Matching a target density across crystals of space group I4/mmm that contain germanium

This page follows a search among 10 crystals of space group I4/mmm that contain germanium for a density of 7.815 g/cm³, within 0.060 g/cm³. Each candidate gets its own PET-OMat-S calculation in UPET.

The following table gives the mean atomic mass, known in advance, for each candidate.

```
candidate,mean atomic mass (u)
BaNi2Ge2,80.0
TiGe3,66.4
CaNi2Ge2,60.5
LaMn2Ge2,78.8
GdV2Ge2,80.9
CeCu2Ge2,82.5
YCu2Ge2,72.3
SrNi2Ge2,70.1
Ba2GeO4,58.8
GdCr2Ge2,81.3
```

Earlier results for crystals of space group I4/mmm that contain germanium show that those with a higher mean atomic mass mostly have a higher density. We use this to guide the choice. Our first calculation, for BaNi2Ge2, yields 6.464 g/cm³. This is too low, so we move to a crystal with a higher mean atomic mass: CeCu2Ge2, with 82.5 u. It gives 7.779 g/cm³. That makes this crystal the one we want, and we stop here.